**Finding the biaxial strain in the (0001) plane that gives MnCdO2 (R-3m) the wanted strain normal to the plane**

The question here is which biaxial strain in the (0001) plane gives MnCdO2 (R-3m) a strain normal to the plane of -2.4 %, within 0.2 %, and we settled it with PBE calculations in VASP 6.6.1. The available runs are restricted to -2.4, -1.2, +1.2 and +2.4 %, and intermediate settings were not computed.

The first run, at -1.2 %, gives 1.2 %.

The value so far is too high, and since a crystal that is stretched in a plane usually gets thinner across it, the next run moved to +2.4 %, which gave -2.4 %.

This lies within the tolerance around the target of -2.4 %, so the search ends after two runs.